The target is a shear modulus of 14.84 GPa, within 2.00 GPa, among 10 crystals that contain zinc. Each candidate is calculated in turn with PET-OMat-S, using UPET 0.3.1. The table lists the mean nearest-neighbour distance for each candidate, known from earlier calculations.

```
candidate	mean nearest-neighbour distance (Å)
MgZn3Te2SeS (Pm)	2.504
Zn2CrAl3S8 (R-3m)	2.371
ZnGeN2 (P3m1)	1.893
ZnPbTe2 (R-3m)	3.013
ZnCd2WN4 (Pc)	2.006
Zn3Ga2Pt3 (Pm)	2.605
ZnTe (R3m)	2.677
Mg3Zn2CdTe6 (Cm)	2.738
Ba4MgZnAs4 (I222)	2.927
Mg3ZnGe2Sn2N8 (P1)	1.982
```

In earlier results for crystals that contain zinc, crystals whose mean nearest-neighbour distance is larger mostly had a lower shear modulus. The search follows this rule within the family. The search opens with ZnTe, whose shear modulus comes out as 20.27 GPa. Too high a value calls for a larger mean nearest-neighbour distance. The candidate Mg3Zn2CdTe6, with 2.738 Å, is calculated next and gives 14.73 GPa. This crystal matches the target of 14.84 GPa and is the one that was looked for. The search ends after two runs.